## ZrGePb2N4 (Cm): the biaxial strain in the (100) plane required for a specified band gap

We searched for the biaxial strain in the (100) plane that brought the band gap of ZrGePb2N4 (Cm) to 1.54 eV, within 0.01 eV, using PBE calculations performed with GPAW. Before the properties were calculated, each structure had been relaxed at the PBEsol level. The grid of settings comprised -3, -2, -1 and 0 % only.

The first run, at 0 %, gave 1.77 eV. The starting run was made at the end of the available range, and its value was too high. Only settings on one side were left, and -1 % was tried next. It gave 1.70 eV. A linear estimate from the last two runs placed the target near -3.3 %, so the next run was made at -3 %, the closest available setting. It gave 1.54 eV. The value was within the tolerance, and the search was complete after three runs.